The target is a strain normal to the plane of −0.490 % for SiGe15 (P3m1), with a tolerance of 0.080 %. The setting varied is the biaxial strain in the (0001) plane. Each run uses PBE in GPAW 26.7.0. The set of possible settings was limited to -2.4, -1.2, +1.2 and +2.4 %.

Run one is at −1.2 %, with a result of 0.431 %. The value obtained so far is too high. Since a crystal that is stretched in a plane usually gets thinner across it, the search moves to +1.2 %. This run gives −0.488 %. The tolerance is met, and the search stops after two runs.